The strain along [100] under uniaxial stress at which Al2Ga2As3P (Cm) reaches the wanted uniaxial stress

We looked for the strain along [100] under uniaxial stress that brings the uniaxial stress of Al2Ga2As3P (Cm) to 1.2 GPa, with a tolerance of 0.3 GPa, using PBEsol in VASP. Our choice was restricted to the settings we could actually run, which were -2, -1, +1 and +2 %.

We started at +2 % and got 2.5 GPa.
Our current value is too high. From physics we expect that more stretching needs more tensile stress. Following that, we chose -1 %, and it gave -1.3 GPa.
A linear estimate based on the last two runs gives about +1.0 %. We ran +1 %, as close to that as possible, and obtained 1.3 GPa.
This is close enough to 1.2 GPa, and we are done after three runs.

The table that follows gives each of these runs in the order they were performed.

```
strain (%)  uniaxial stress (GPa)
2                             2.5
-1                           -1.3
1                             1.3
```